The aim here is to find the biaxial strain in the (0001) plane at which KLiNb2O6 (R3m) has a density of 3.438 g/cm³, to within 0.010 g/cm³. The runs were done with r2SCAN in VASP. Bear in mind that we can only look at -1.6, -0.8, 0, +0.8 and +1.6 %, since those are the settings for which runs can be done here.

Starting from 0 %, the first result is 3.545 g/cm³. The value so far is too high. Since stretching a crystal usually lowers its density, the next setting to try is +0.8 %, which gives 3.493 g/cm³. A straight-line estimate through the last two runs lands at about +1.65 %. Since +1.6 % is the nearest available setting, that was run next, giving 3.441 g/cm³. That is close enough to the target of 3.438 g/cm³, and the search ends.